Using PET-OMAD-S in UPET 0.3.1, we calculate the minimum optical phonon frequency of 11 crystals that contain indium one after the other until one reaches 85.9 cm⁻¹ within 5.0 cm⁻¹. Earlier calculations give the bulk modulus of each candidate, as the following table lists.

```
candidate     structure  bulk modulus (GPa)
LiZn2InSe4        I-42m                  46
InBN2             P-4m2                 213
AlIn5P6           P-4m2                  67
In7SbAs6          I-4m2                  50
AlGaInSb3          P3m1                  47
YGa4InN6             Cm                 152
Al5InP3N3          P3m1                 108
Al2In2SbAs2P         C2                  59
Sc2AlInN4          P2/m                 207
ScGaInN3         P2_1/m                 196
In3SbS3             R3c                  45
```

Among crystals that contain indium, a higher bulk modulus mostly goes with a higher minimum optical phonon frequency, as earlier results show. The search uses this relation to choose its candidates.

We begin with AlIn5P6, which gives 48.1 cm⁻¹. Since the result falls short of the target, the next candidate has a higher bulk modulus. We take Al5InP3N3 (108 GPa) and find 46.9 cm⁻¹. The rule of thumb fails for Al5InP3N3, whose result lies further from the target. The bulk modulus therefore does not determine everything, and we carry on. We are below the target and move to YGa4InN6, whose bulk modulus of 152 GPa is higher. This gives 83.2 cm⁻¹. The crystal therefore satisfies the condition, and the search stops here.